For HfSiC2 (P-4m2), we search for the biaxial strain in the (001) plane at which the in-plane stress equals -3.056 GPa within 0.500 GPa. All runs use PBEsol in Quantum ESPRESSO. Only -2, -1, +1 and +2 % are available as settings for the runs.

At +1 %, the first calculation yields 2.519 GPa. We know that more stretching needs more tensile stress. With the current value too high, this points to -2 %, which yields -5.834 GPa. Through the last two results, a straight line hits the target near -1.0 %. At -1 %, the nearest setting we can use, we get -2.793 GPa. With this run the target -3.056 GPa is met within the tolerance. The search is complete after three runs.